Locating the biaxial strain in the (0001) plane that yields a desired volume per atom for WMo3Te8 (P-6m2)

Using VASP 6.6.1 with rev-vdW-DF2, we search for the biaxial strain in the (0001) plane that brings the volume per atom of WMo3Te8 (P-6m2) to 25.2 Å³ within 0.1 Å³. Only the settings -2.4, -1.2, 0, +1.2 and +2.4 % are admissible for the calculations.

The first run, at −2.4 %, gives 24.5 Å³. The value obtained so far is too low. It is known that stretching a crystal usually gives it more volume, so the search moves to −1.2 % and obtains 24.9 Å³.

Linear estimation from the two latest runs gives about −0.3 %. The nearest available setting is 0 %, which returns 25.4 Å³. Between the neighbouring settings −1.2 % and 0 %, the results enclose the target of 25.2 Å³ without either falling inside the tolerance. The best available value is 25.4 Å³, obtained with 0 %. Interpolating linearly, the target would be reached at about −0.5 %.